Which of 12 crystals that contain cadmium has a longitudinal speed of sound of 3.78 km/s, within 0.10 km/s? We calculate the longitudinal speed of sound with PET-OMAD-S in UPET, one candidate at a time. Each candidate's mean atomic mass is known in advance and appears in the table.

| candidate | mean atomic mass (u) |
|---|---|
| Y2CdS4 (I-42d) | 59.8 |
| Mg2Cd2SeS3 (Cm) | 56.1 |
| BaCd (CsCl type) | 124.9 |
| Cd2SeS (Pmn2_1) | 84.0 |
| Hf2Cd (I4/mmm) | 156.5 |
| Zn2CdTe3 (P3m1) | 104.3 |
| CdGeN2 (R3m) | 53.3 |
| Sr2InTlCd4 (R-3m) | 118.0 |
| Zn3Cd2SeS4 (R3m) | 62.8 |
| ZnCd3TeSe2S (Amm2) | 90.0 |
| RbCdCl3 (cubic perovskite) | 60.8 |
| CdGeN2 (R-3m) | 53.3 |

Earlier results tell us something helpful about crystals that contain cadmium: those with a higher mean atomic mass mostly have a lower longitudinal speed of sound. We let this guide the search. To begin, we take Sr2InTlCd4, which gives 2.52 km/s. Too low. The next candidate should have a lower mean atomic mass, so we take Zn3Cd2SeS4, at 62.8 u, and get 4.53 km/s. A linear estimate from the last two results suggests a mean atomic mass of about 83.4 u. Among the crystals still left, Cd2SeS is nearest, at 84.0 u. Its result is 3.77 km/s. The search ends with Cd2SeS, at 3.77 km/s. That meets the target, and it needed three runs.